We calculate the minimum optical phonon frequency of CO2 (Cmce) with HSE06+D3 in VASP at several values of the pressure, and stop when it reaches 99.71 cm⁻¹ within 2.00 cm⁻¹. At present the workflow accepts just the settings 0, 2, 4 and 6 GPa.

We start at 0 GPa and get 59.15 cm⁻¹. At the outermost setting the first run gives a value that is too low. The remaining candidates all lie on one side, and the next run, with 2 GPa, gives 77.44 cm⁻¹. A linear estimate from the last two runs puts the target near 4.4 GPa. We run the nearest available setting, 4 GPa, and get 88.90 cm⁻¹. By a linear estimate, the target lies at about 5.9 GPa. The run at 6 GPa, the nearest available setting, gives 99.91 cm⁻¹. This falls within the tolerance, which completes the search in four runs.